Picking a candidate from crystals that contain indium by formation energy

Among 9 crystals that contain indium, we want one whose formation energy is −0.5626 eV/atom, within 0.0300 eV/atom. The formation energy is calculated for each candidate in turn, with r2SCAN in VASP 6.6.1. Here is the known mean atomic mass for every candidate.

```
candidate       structure  mean atomic mass (u)
Al3In2P5              R3m                 46.55
In2Se2S                Cm                 83.93
In5Sb2P3              R3m                 91.05
In2GeS4             I-4m2                 61.50
ScInO3               C2/m                 41.55
Al2Ga3InP3N3         P31m                 42.74
Ga3In3Sb2As2P2       Pmm2                 84.08
In2AuBi             F-43m                158.90
InBSb2               P3m1                 92.29
```

The choice is guided by earlier results for crystals that contain indium, where a higher mean atomic mass usually came with a higher formation energy.

Our first run is on In2AuBi, which gives 0.0879 eV/atom. Since the value is too high, we try InBSb2, which has a lower mean atomic mass of 92.29 u. Result: 0.3711 eV/atom. InBSb2 moved us further from the target, contrary to the rule of thumb. So mean atomic mass alone does not decide it, and we continue. Since the value is too high, we try In2GeS4, which has a lower mean atomic mass of 61.50 u. Result: −0.4649 eV/atom. A straight line through the last two results puts the target at a mean atomic mass of about 57.90 u. Of the crystals left, Al3In2P5 comes nearest, at 46.55 u, and it gives −0.5676 eV/atom. This crystal fits the requirement, which wraps up the search after four runs.